Setting the lattice parameter a of Rh (fcc) by adjustment of the pressure

Calculations with VASP, using LDA, are employed to determine the pressure at which the lattice parameter a of Rh (fcc) equals 3.7031 Å to within 0.0030 Å. Calculations are, however, available only at 0, 5, 10 and 15 GPa, so the answer must be drawn from these settings alone.

A first calculation at 0 GPa produces 3.7550 Å. 10 GPa is the setting taken next. The reasoning is straightforward: the value is at present too high, and pressure usually shortens the lattice parameters. At 10 GPa the calculation gives 3.7186 Å.

Taking the last two results to lie on a straight line gives an estimate of about 14.3 GPa, and the run is made at the nearest available setting, 15 GPa. It gives 3.7024 Å. As this is within the tolerance of the target, the search is complete, having required three runs in all.